To identify, among 16 crystals of space group P6_3/mmc, a crystal with a density of 12.586 g/cm³ to within 0.300 g/cm³, PBE calculations in VASP 6.6.1 are carried out for one candidate after another.

Each candidate's mean atomic mass is known from the outset and appears in the table that follows.

| candidate | mean atomic mass (u) |
|---|---|
| Co3W | 90.2 |
| NiAs | 66.8 |
| LiBiO2 | 62.0 |
| TiCrN2 | 32.0 |
| NaBiO2 | 66.0 |
| LiAgF2 | 38.2 |
| LiB | 8.9 |
| SrTiTe3 | 103.7 |
| LaMoGe3 | 90.5 |
| Y2In | 97.5 |
| Hf3Sb | 164.3 |
| AlAuO2 | 64.0 |
| Ti2CdC | 55.0 |
| Ru2Si | 76.7 |
| Ag2CO3 | 46.0 |
| MgCu2Sn | 67.5 |

The choice is guided by earlier results for crystals of space group P6_3/mmc, in which the density is mostly higher where the mean atomic mass is higher.

The first candidate is Ag2CO3, whose density comes out at 5.355 g/cm³. This is too low, so a crystal with a higher mean atomic mass is taken next: Hf3Sb, whose mean atomic mass is 164.3 u. It gives 12.648 g/cm³. This is the crystal that was sought, and the search ends after two runs.